### Selecting among crystals that contain barium a crystal with a prescribed effective hole mass

From 12 crystals that contain barium, a crystal is to be identified whose effective hole mass is 1.176 mₑ, within 0.100 mₑ. The effective hole mass is obtained one candidate at a time from r2SCAN calculations in VASP. For each candidate, the minimum direct gap has already been calculated. The values are as follows.

| candidate | minimum direct gap (eV) |
|---|---|
| BaMgGe (half-Heusler) | 0.81 |
| Ba3HfGeO7 (I4mm) | 3.34 |
| BaPdS3 (P6_3/mmc) | 0.58 |
| Ba2CaB2O6 (R-3m) | 4.99 |
| Ba2CaTi3O9 (P-3m1) | 2.43 |
| BaTiSO2 (P4/mmm) | 1.18 |
| BaPdS2 (Imma) | 0.82 |
| CsBaI3 (Cmcm) | 4.32 |
| BaCaTi2O6 (P4mm) | 2.72 |
| Ba2MgO3 (P-3m1) | 2.73 |
| BaAl2SnO6 (R32) | 0.85 |
| BaCaScNbO6 (R3) | 3.73 |

The choice is guided by earlier results for crystals that contain barium: where the minimum direct gap is larger, the effective hole mass is mostly larger as well. The first candidate is BaMgGe, whose effective hole mass comes out as 0.618 mₑ. Since the value is too low, a candidate with a larger minimum direct gap is chosen, namely BaTiSO2 (1.18 eV). The calculation gives 0.620 mₑ. The value is too low. Taking Ba2CaTi3O9 next, whose minimum direct gap is 2.43 eV and thus larger, gives 1.183 mₑ. This crystal is therefore the one sought, and the search ends.